# The work function of films that contain silicon and a search for a target value

Using the unnamed code with PBEsol, the work function is calculated for one candidate at a time, to find which of 13 films that contain silicon has a value of 3.722 eV, within 0.030 eV.

Earlier calculations give the mean nearest-neighbour distance for every candidate, as shown in the following table.

```
candidate,crystal structure,film,mean nearest-neighbour distance (Å)
Ni9Si16Ge2(311),–,"15 Å, Ge at the surface",2.29
NiSi2(311),–,"15 Å, Si at the surface",2.29
Al13Co6Ni3Ir6Si2(110),–,"8 Å, Si at the surface",2.38
Pt5Si4Ge(110),–,"8 Å, Ge at the surface",2.36
TiSi(110),Pnma,6.3 Å,2.42
PtSi(110),–,"8 Å, Si at the surface",2.36
Ti5Al12Co5Si8(010),–,"10 Å, Si at the surface",2.46
WMoSi2Ge2(010),Amm2,9.2 Å,2.54
Al2Ni9Si16(311),–,"15 Å, Al at the surface",2.29
BaPtSi3(100),I4mm,6.6 Å,2.60
Si2Ge3C(11-20),P3m1,5.6 Å,2.15
Ni9Si16Sn2(311),–,"15 Å, Sn at the surface",2.29
AlPt5Si4(110),–,"8 Å, Al at the surface",2.36
```

Earlier results for films that contain silicon show that those with a larger mean nearest-neighbour distance mostly have a lower value of the work function. This was used to guide the choice of candidates.

PtSi(110) is calculated first, with a result of 4.847 eV. The result lies above the target, so BaPtSi3(100) is tried next, as its mean nearest-neighbour distance is larger (2.60 Å). It gives 3.724 eV. This matches the target of 3.722 eV within the tolerance, so the search among the crystals ends here.